To find out which pressure gives WO3 (P6/mmm) a mean nearest-neighbour distance of 1.889 Å, within 0.001 Å, we carry out a series of PBEsol calculations in VASP. Calculations are available only at the following settings: 0, 1.5, 3 and 6 GPa.

The search opens with a run at 0 GPa, which gives 1.906 Å. The value so far is too high. Since pressure usually brings the atoms closer together, the next setting to try is 1.5 GPa, which gives 1.901 Å. A linear estimate from the last two points puts the target near 5.1 GPa, so we run at 6 GPa, the closest setting, and obtain 1.890 Å. With that, the target is met within the tolerance, and the search ends.